Setting pressure to reach a given band gap in KCaZrTaO6 (F-43m)

KCaZrTaO6 (F-43m): vary pressure until the band gap is 2.704 eV (tolerance 0.004 eV). Calculated with PBE using CP2K. Before the runs, all structures had been relaxed with r2SCAN. Runs are available only at 0, 2, 4, 6 and 8 GPa.

Start at 6 GPa. Result: 2.746 eV.

Value too high. Probe at 2 GPa to find the direction: 2.705 eV.

That meets the tolerance. No further runs needed.